# Screening crystals that contain aluminium for a crystal with a given effective electron mass

Using PBE in SIESTA 5.4.2, we calculate the effective electron mass of 17 crystals that contain aluminium one by one until a value of 0.268 mₑ, within 0.020 mₑ, turns up.

For each candidate, the minimum direct gap from earlier calculations is listed here.

\begin{tabular}{lr}
\hline
candidate & minimum direct gap (eV) \\
\hline
Sc3AlGaN5 (R3m) & 1.6 \\
Al3GaSb3As (Cm) & 0.3 \\
AlBAs2 (P-4m2) & 0.9 \\
Al2GaIn4P7 (R3m) & 0.8 \\
AlInO3 (Cm) & 2.0 \\
ZnAl6SnN8 (Pm) & 2.4 \\
HfAl2GeO6 (P4/mmm) & 2.4 \\
Zn3AlGaO6 (R3m) & 1.3 \\
AlCuF4 (Cmmm) & 0.7 \\
Al4Sb3As (Cm) & 0.8 \\
Al2O3 (C2/m) & 4.7 \\
LaYAl2O6 (P-3m1) & 3.6 \\
LaLuAl2O6 (P4/mmm) & 3.7 \\
AlInAs2 (P-4m2) & 0.6 \\
AlGa2As3N6 (Cm) & 1.2 \\
AlGa5N6 (Cm) & 2.1 \\
AlAsO4 (P3\_221) & 3.7 \\
\hline
\end{tabular}

Earlier results for crystals that contain aluminium point to a trend. A larger minimum direct gap mostly comes with a larger effective electron mass, so we pick candidates accordingly.

The calculation for AlInAs2, our first candidate, gives an effective electron mass of 0.046 mₑ. Because the result is too low, AlGa5N6 is calculated next. Its minimum direct gap of 2.1 eV is larger, and it yields 0.180 mₑ. The linear estimate from the last two results points to a minimum direct gap near 3.1 eV. The nearest remaining crystal is LaYAl2O6 (3.6 eV), which gives 0.402 mₑ. That result is too high, so a crystal with a smaller minimum direct gap comes next: ZnAl6SnN8, whose minimum direct gap is 2.4 eV. It gives 0.261 mₑ. This is the crystal we were looking for, so the search ends here.